# Dependence of the Fermi velocity of NiRu (P4/mmm) on strain along [100] under uniaxial stress

At which strain along [100] under uniaxial stress does NiRu (P4/mmm) reach a Fermi velocity of 3.811 ×10⁵ m/s, within 0.006 ×10⁵ m/s? This is determined by calculations with WC in Elk. Structure relaxation was carried out with PBEsol prior to the calculations reported here. The permitted settings are -1.5, 0, +1.5 and +3 %. No other values can be requested.

At 0 %, the first calculation yields 3.776 ×10⁵ m/s.

Below target, direction unknown. Next run at −1.5 %: 3.713 ×10⁵ m/s.

A straight line through the last two runs reaches the target at about +0.8 %. The nearest available setting is +1.5 %, which gives 3.808 ×10⁵ m/s.

This is within the tolerance, and the search ends.